This search looked for a crystal among 9 crystals of four elements with a band gap of 2.2 eV, within 0.1 eV. The band gap was computed one candidate at a time, with PBE in CP2K. The following table gives the formation energy of the candidates, which had been calculated earlier.

```
candidate	formation energy (eV/atom)
Y2ScAlN4 (R3m)	-1.51
NaLaHf2Te6 (Amm2)	-0.77
Sc2GeSe2S2 (Imm2)	-1.30
AlGa2In2Sb5 (R3m)	-0.14
ZrHf2TiO8 (Cmm2)	-3.37
BaPbSO (R3m)	-1.52
NaScPd6O8 (Pm-3)	-1.02
AlGa3Bi2As2 (P3m1)	-0.10
Sr2Zr2P3Cl3 (Amm2)	-1.43
```

The choice was guided by earlier results for crystals of four elements, in which a higher formation energy was mostly found together with a smaller band gap.

I started with NaScPd6O8, which gave 0.0 eV. This was too low, so a crystal with a lower formation energy was chosen next: ZrHf2TiO8, whose formation energy was −3.37 eV/atom. It gave 2.4 eV. Because the result was too high, the search turned to a higher formation energy. BaPbSO, with a formation energy of −1.52 eV/atom, gave 1.9 eV. In total, three runs were made. Judging from the results and the rule used for the search, the formation energy of the wanted crystal was expected to lie between −3.37 eV/atom and −1.52 eV/atom. None of the remaining candidates had a formation energy in this range, so the search ended there. The closest value had been 2.4 eV, obtained for ZrHf2TiO8.